For ZnO (rock salt), the share of Zn replaced by Mg was sought at which the band gap equalled 3.13 eV to within 0.20 eV. All runs used r2SCAN in VASP. Runs were possible only at 0, 25, 50, 75 and 100 %.

A first calculation at 50 % returned 2.31 eV. Too low. A further run at 100 % was made to establish the direction and returned 5.73 eV. With the target between the values at 50 % and 100 %, 75 % was chosen next, giving 3.04 eV. This satisfied the target value, 3.13 eV, within the tolerance. The search was stopped after three runs.